**Which strain along [001] under uniaxial stress brings VCo2NiSi2 (P2_1/m) to the wanted uniaxial stress**

You wanted to know at which strain along [001] under uniaxial stress VCo2NiSi2 (P2_1/m) has a uniaxial stress of 1.3 GPa, to within 0.2 GPa. I ran PBEsol in VASP 6.6.1 at several settings to find out. The setup allows runs at -1, -0.5, +0.5 and +1 %, but not at any other setting.

At +1 %, the first result was 2.3 GPa.

With the current value too high, and given that more stretching needs more tensile stress, the sensible next step was +0.5 %. It produced 1.2 GPa. Since that falls inside the tolerance, no further runs were needed. In total it took two runs.